Goal: find among 11 crystals that contain lead one with a formation energy of -1.48 eV/atom within 0.09 eV/atom. Candidates are calculated one after another using LDA in VASP.

Already available for all candidates: the mean atomic mass.

| candidate | structure | mean atomic mass (u) |
|---|---|---|
| PbSe | rock salt | 143 |
| SnPbTe2 | R-3m | 145 |
| SnPbO3 | cubic perovskite | 75 |
| Pb2SeS | C2/m | 131 |
| RbKPb2O3 | R-3m | 84 |
| HfTi2Pb3O9 | Cmmm | 69 |
| Ta3PbS6 | P6_3/mcm | 94 |
| SrHf2PbO6 | P4/mmm | 75 |
| ZnPbSeS | P4/mmm | 96 |
| CsPbBr3 | I4/mcm | 116 |
| LaNbPb2O6 | Pmm2 | 74 |

For crystals that contain lead, earlier results link mean atomic mass and formation energy. A higher mean atomic mass mostly means a higher formation energy. The next candidate is chosen on that basis.

The first candidate is SrHf2PbO6. Its formation energy comes out as -3.34 eV/atom. The result is below the target. Pb2SeS has a higher mean atomic mass (131 u) and is tried next. It gives -0.57 eV/atom. A straight line through the last two results puts the target at a mean atomic mass of about 113 u. CsPbBr3 comes nearest among those left, at 116 u. It gives -1.54 eV/atom. This is the crystal the search was for. The search ends.